Finding the biaxial strain in its plane that gives TiSnSe4 (single layer) a target mean nearest-neighbour distance

Which biaxial strain in its plane brings the mean nearest-neighbour distance of TiSnSe4 (single layer) to 2.5576 Å, within 0.0010 Å? The answer is sought with LDA in CP2K 2026.2. Calculations are available only at the following settings: -1.5, -0.75, 0, +0.75 and +1.5 %.

We start at 0 % and obtain 2.5629 Å. So far the result is too high. It is known that stretching a crystal usually moves its atoms apart. The search therefore continues with -0.75 % and obtains 2.5574 Å. The search is complete, since the result now meets the target of 2.5576 Å within the tolerance. It used two runs.